## A search over biaxial strain in the (0001) plane for the wanted strain normal to the plane of NbSbBr (P3m1)

The goal is a strain normal to the plane of −0.70 % for NbSbBr (P3m1), within 0.06 %. We look for the biaxial strain in the (0001) plane that gives it. The runs use vdW-DF-cx in SIESTA 5.4.2. There are runs at -1, -0.5, +0.5 and +1 %. Those are the only settings we can use.

First try: −0.5 %. That gives 0.30 %. The value came out too high. What we know is that a crystal that is stretched in a plane usually gets thinner across it. So +1 % is the sensible next step. It gives −0.69 %. That result falls inside the tolerance. The search ends here, with two runs in total.